Using PBE in the unnamed code, we look for the pressure at which the lattice parameter a of Zr2HfTiO8 (P-4m2) equals 3.529 Å to within 0.003 Å. Keep in mind that calculations are available only at 0, 4, 8 and 16 GPa, so the answer has to be one of these settings.

A first run at 0 GPa gives 3.566 Å. So far the result is too high. Recall that pressure usually shortens the lattice parameters. Following that, we try 8 GPa next and obtain 3.528 Å. This is within the tolerance, so the search stops here.